## Searching films that contain iodine for a chosen electron affinity

Among 12 films that contain iodine, one with an electron affinity of 1.792 eV within 0.200 eV is the goal. We compute the electron affinity candidate by candidate with r2SCAN in VASP 6.6.1. For each candidate, earlier calculations already provide the mean nearest-neighbour distance. The following table summarises these values.

| candidate | crystal structure | film | mean nearest-neighbour distance (Å) |
|---|---|---|---|
| CsBaI3(010) | Pnma | 5.2 Å | 3.446 |
| RbI(001) | – | 8 Å, Rb at the surface | 3.630 |
| La3SiI5(001) | P-1 | 9.1 Å | 3.003 |
| Cs2PtI6(111) | Fm-3m | 6.5 Å | 2.977 |
| InI(010) | Cmcm | 18.6 Å | 3.212 |
| Ca2PI(11-20) | R-3m | 12.9 Å | 2.909 |
| Rb2PtI6(111) | Fm-3m | 12.9 Å | 2.959 |
| NaIO4(001) | I4_1/a | 8.8 Å | 1.887 |
| Cu2HgI4(101) | I-42m | 5.4 Å | 2.553 |
| CsICl2(10-10) | R-3m | 7.2 Å | 2.797 |
| CsI(001) | rock salt | 7.8 Å | 3.836 |
| Cs2IBr(110) | P4/mmm | 12.4 Å | 3.760 |

Earlier results indicate that, within films that contain iodine, the electron affinity is mostly smaller where the mean nearest-neighbour distance is larger. This trend guides the selection.

1. A calculation for CsICl2(10-10), the first candidate, yields 3.659 eV.
2. The value lies above the target, and CsBaI3(010), with a larger mean nearest-neighbour distance of 3.446 Å, comes next. The calculation yields 1.919 eV.

This matches the target of 1.792 eV, and the search stops after two runs.